This section searches for the biaxial strain in the (0001) plane that brings the minimum direct gap of Li2TaNbO6 (R-3) to 3.030 eV, within 0.005 eV. All runs use PW91 in SIESTA. For the geometry, we rely on a prior relaxation with PBEsol. For this question, the available settings are -2.4, -1.2, 0, +1.2 and +2.4 %, and we cannot compute any values in between.

At +1.2 %, our first run yields 2.905 eV. Because the result is too low and one run gives no direction, we add a run at -1.2 %, which yields 3.018 eV. We are moving the right way but have not yet reached the target, so we continue to -2.4 % and obtain 3.031 eV. This meets the target of 3.030 eV within the tolerance, and the search finishes after three runs. By interpolation between the runs, the value of exactly 3.030 eV corresponds to about -2.31 %.